We want to find the biaxial strain in the (001) plane at which the density of Co3Te4 (Fd-3m) comes to 7.673 g/cm³, to within 0.010 g/cm³, and use SevenNet-l3i5 calculations in SevenNet for this purpose. We cannot choose the setting freely, because runs are possible only at 0, +1, +2 and +3 %.

Our first run is at +3 %. It gives 7.466 g/cm³.

As stretching a crystal usually lowers its density, and the present value is too low, the search moves towards +2 %. With this setting we obtain 7.532 g/cm³.

A linear estimate based on the last two runs places the target at roughly −0.1 %. At 0 %, the closest setting we can use, the result is 7.670 g/cm³.

This is within the tolerance of the target, so the search ends here.